The question is at which biaxial strain in the (100) plane the mean nearest-neighbour distance of AlCu3Ag4 (Pmm2) reaches 2.6304 Å, within 0.0030 Å. I answered it with PBEsol calculations in VASP. For this one, runs can be done at 0, +1, +2 and +3 % and nowhere in between.

A first calculation at 0 % comes out at 2.6245 Å.

At this point the result is too low. The physics helps here: stretching a crystal usually moves its atoms apart. So +1 % is the sensible next step, and it returns 2.6373 Å. No setting hits the target. The neighbouring settings 0 % and +1 % give results on either side of 2.6304 Å, but neither is within the tolerance. The closer one is 0 %, with 2.6245 Å. A straight line between the two results reaches 2.6304 Å at about +0.5 %.